We want the minimum optical phonon frequency of Mg5ZnTe6 (P-31m) to equal 46.2 cm⁻¹, within 0.4 cm⁻¹. The setting we vary is the strain along [0001] under uniaxial stress. Each run is an r2SCAN calculation in the unnamed code. Keep in mind that only a few settings are available. They are -2, -1, 0, +1 and +2 %.

First we try 0 %. We obtain 42.5 cm⁻¹.
The result is below the target. We do not yet know the direction to move. We try +1 % and get 38.0 cm⁻¹.
Draw a straight line through the last two runs. It reaches the target at about −0.8 %. The nearest available setting is −1 %, which gives 46.0 cm⁻¹.
We have hit the target within the tolerance. The search is over.